Calculations with PBEsol in the unnamed plane-wave code determine the formation energy of 13 crystals of three elements, one at a time, until one comes to −2.5616 eV/atom, within 0.0600 eV/atom. The mean atomic mass is already known for each candidate:

```json
[
  {"candidate": "MgZnS2 (P-4m2)", "mean atomic mass (u)": 38},
  {"candidate": "Ti5AlSb2 (I4/mcm)", "mean atomic mass (u)": 64},
  {"candidate": "CaMoO4 (I4_1/a)", "mean atomic mass (u)": 33},
  {"candidate": "V2Pb3O7 (I4/mmm)", "mean atomic mass (u)": 70},
  {"candidate": "AlGa5As6 (R3)", "mean atomic mass (u)": 69},
  {"candidate": "TiMoN (C2)", "mean atomic mass (u)": 53},
  {"candidate": "Nb6B3C (Amm2)", "mean atomic mass (u)": 60},
  {"candidate": "GaAu6Sb (Pmm2)", "mean atomic mass (u)": 172},
  {"candidate": "Hf3VCo4 (Im-3m)", "mean atomic mass (u)": 103},
  {"candidate": "Ga3In5Au4 (P-43m)", "mean atomic mass (u)": 131},
  {"candidate": "ZnCd3S4 (I-42m)", "mean atomic mass (u)": 66},
  {"candidate": "BaAlGe (P-6m2)", "mean atomic mass (u)": 79},
  {"candidate": "AlGa7As8 (Pm)", "mean atomic mass (u)": 70}
]
```

Earlier data on crystals of three elements show that the formation energy is mostly higher where the mean atomic mass is higher. This holds for crystals of three elements and directs the search. The search starts with Ga3In5Au4, which gives −0.2177 eV/atom. Since the value is above the target, CaMoO4 is chosen for its lower mean atomic mass of 33 u. Its result is −2.5936 eV/atom. The crystal matches the target of −2.5616 eV/atom. The search ends after two runs.